## The thickness of a film with (10-10) faces at which AlN (wurtzite) reaches a target electron affinity

We look for the thickness of a film with (10-10) faces that brings the electron affinity of AlN (wurtzite) to 2.98 eV within 0.01 eV, using PBEsol in VASP. Runs are possible at 8.1, 10.8, 13.5 and 16.2 Å, and at no other setting.

At 16.2 Å, the first calculation yields 2.94 eV. The run at the extreme setting returns a value below the target. This leaves settings on one side only, and the next candidate there is 13.5 Å. It yields 2.98 eV. The result meets the target 2.98 eV within the tolerance, and we stop here after two runs.